We sought, among 11 crystals that contain gallium, a crystal with a Young's modulus of 95.44 GPa to within 2.00 GPa. Candidates were calculated one after another with PET-MAD-S 1.6 using UPET. The volume per atom of each candidate, known from earlier calculations, is listed in the following table.

\begin{tabular}{lrr}
\hline
candidate & structure & volume per atom (Å³) \\
\hline
AlGa3F12 & Im-3m & 12.9 \\
GaIn3P4 & Cm & 24.3 \\
Al5GaIn2As8 & I-4m2 & 24.2 \\
Ga7Sb3P4 & Cm & 23.6 \\
Al2GaP3 & P3m1 & 20.4 \\
AlGaAg2O4 & P-3m1 & 11.5 \\
GaInAg2O4 & P-3m1 & 13.3 \\
Ga6InSb7 & R3m & 29.8 \\
Ga4SbP3 & P-43m & 22.2 \\
Ga5Sb2AsP2 & Pm & 24.0 \\
GaP & WC type & 17.4 \\
\hline
\end{tabular}

For crystals that contain gallium, earlier results indicate that the Young's modulus is mostly lower where the volume per atom is larger. The search made use of this relation. The calculation for Al5GaIn2As8, taken first, gives 89.22 GPa. As the result falls short of the target, we turned to a crystal with a smaller volume per atom, namely Ga7Sb3P4 (23.6 Å³), which yields 99.94 GPa. Since the result is too high, Ga5Sb2AsP2, whose volume per atom is larger at 24.0 Å³, was calculated next, giving 95.38 GPa. With the tolerance met, this crystal is identified as the one sought.